In this example we search among 11 crystals that contain antimony. The goal is a band gap of 1.02 eV, within 0.10 eV. We run mBJ calculations in VASP 6.6.1, one candidate after another. The crystal structures were relaxed before these calculations. This was done with another method, PBEsol. Each candidate has a known mean atomic mass. The following table lists them.

| candidate | mean atomic mass (u) |
|---|---|
| Al5GaSbAs5 (Pm) | 58.42 |
| AlGaSbAs (Pmm2) | 73.35 |
| GeBiSbS4 (I-4m2) | 75.94 |
| CuSbS2 (R3m) | 62.36 |
| LuPtSb (half-Heusler) | 163.94 |
| Sr2GaSbO6 (Fm-3m) | 46.27 |
| SbAsO4 (I4_1/a) | 43.45 |
| AlCdSbS4 (I-4) | 55.63 |
| In3SbP2 (C222_1) | 88.03 |
| Al3In3Sb3As2P (Cm) | 80.96 |
| NbSbO4 (Cmmm) | 46.44 |

For crystals that contain antimony, a higher mean atomic mass mostly goes with a smaller band gap. Earlier results show this. It helps us pick the next candidate.

Let us begin with AlGaSbAs. Its band gap is 0.86 eV. This falls short of the target. Next we look for a lower mean atomic mass. We take CuSbS2, whose mean atomic mass is 62.36 u. It yields 0.99 eV. This is the crystal we were looking for. The search stops here.